Goal: find the biaxial strain in the (111) plane at which the minimum direct gap of TiRuTe (half-Heusler) is 0.88 eV, give or take 0.03 eV. The calculations are done with PBEsol in Quantum ESPRESSO. The available settings are 0, +1.5, +3 and +4.5 %, and no others can be run.

Our first run is at +1.5 %, with a result of 1.04 eV.

The value is too high, but one run does not show the direction. We try +4.5 % next and get 0.76 eV.

A straight line through the last two runs reaches the target at about +3.2 %. The nearest available setting is +3 %, which gives 0.87 eV.

That lands within the tolerance, so we are done after three runs.

The table below collects every run from this page, in the order they were made.

```
strain (%)  minimum direct gap (eV)
1.5                            1.04
4.5                            0.76
3                              0.87
```